At which biaxial strain in the (001) plane does the mean nearest-neighbour distance of NaLiC2 (C2/c) come to 1.815 Å, within 0.001 Å? Calculations with MACE-MPA-0 in MACE 0.3.16 answer this. The data set covers -1.5, -0.75, 0, +0.75 and +1.5 % and no intermediate settings.

The search opens with a run at 0 %, which gives 1.807 Å. It is known that stretching a crystal usually moves its atoms apart. With the current value too low, the next setting is +0.75 %, and it gives 1.811 Å. By a linear estimate from the last two runs, the target lies at about +1.50 %. Running at +1.5 %, the nearest available setting, gives 1.815 Å. This is within the tolerance, so the search ends here.